# The density of GaAlAs2 (P-4m2) as a function of biaxial strain in the (001) plane

To pin down the biaxial strain in the (001) plane at which GaAlAs2 (P-4m2) had a density of 4.489 g/cm³, within 0.008 g/cm³, a series of GFN1-xTB runs was made in tblite. Only a fixed set of settings was available for the simulations: -2, -1, 0, +1 and +2 %.

The search began at -1 %, which gave 4.530 g/cm³. The value so far was too high. Since stretching a crystal usually lowers its density, the next run used +1 %, which gave 4.452 g/cm³. Fitting a straight line to the last two runs gave an estimate of about +0.1 %. The closest available setting was 0 %, and it yielded 4.489 g/cm³. This result fell within the tolerance, so no further runs were needed. In all, the search took three runs.